At which biaxial strain in the (100) plane does the volume per atom of SrH4O3 (Pmc2_1) reach 9.347 Å³, within 0.020 Å³? This is determined here through optB88-vdW calculations in SIESTA. Only the settings -1.6, -0.8, 0, +0.8 and +1.6 % are accessible to the calculations.

Starting at 0 %, the value obtained is 9.241 Å³. At this stage the result is too low. It is known that stretching a crystal usually gives it more volume. The search therefore moves to +0.8 %, where the value is 9.340 Å³. This lies within the tolerance, and the search ends here.